The aim of this search is a longitudinal speed of sound of 6.4 km/s within 0.2 km/s among 9 crystals of space group C2/m. The longitudinal speed of sound of each candidate was calculated individually with PET-OMat-S in UPET 0.3.1.

The table below gives the known mean atomic mass for every candidate.

| candidate | mean atomic mass (u) |
|---|---|
| ZrHfCo4Si4 | 61.8 |
| Fe6Co | 56.3 |
| ZrHf2CrC4 | 68.5 |
| TiNb4N5 | 49.0 |
| Co3Ni | 58.9 |
| Cs3LaLu2S6 | 90.0 |
| ZrTaNb4N6 | 60.7 |
| Pb7Te2S5 | 133.3 |
| Y3Sc4N7 | 38.9 |

For crystals of space group C2/m, earlier calculations show that the longitudinal speed of sound mostly falls as the mean atomic mass rises: a higher mean atomic mass usually comes with a lower longitudinal speed of sound. This guided my choice.

The longitudinal speed of sound of Cs3LaLu2S6, the first candidate, is 3.8 km/s.

Because this is too low, I picked TiNb4N5 next, with a lower mean atomic mass (49.0 u). The calculation yields 7.6 km/s.

A linear estimate from the last two points gives a mean atomic mass of about 61.9 u, so I chose ZrHfCo4Si4, whose mean atomic mass of 61.8 u is the nearest among the remaining candidates. This gives 6.4 km/s.

The search therefore ends here, with this crystal as the one sought.